For TiO2 (I4_1/amd) we are looking for the strain along [110] under uniaxial stress that gives a minimum optical phonon frequency of 125.9 cm⁻¹, with a tolerance of 1.0 cm⁻¹. The calculations use PBEsol in CP2K. The settings we can run are -2, -1, 0, +1 and +2 %, and those are the only ones available to us.

The first run is at 0 %, and it gives 132.9 cm⁻¹. That is too high, and from one run we can't tell which way to go. So we try +1 % as well, which gives 125.8 cm⁻¹.

That falls within the tolerance, so we are done. Interpolating between the runs, the value of exactly 125.9 cm⁻¹ would sit at about +0.99 %.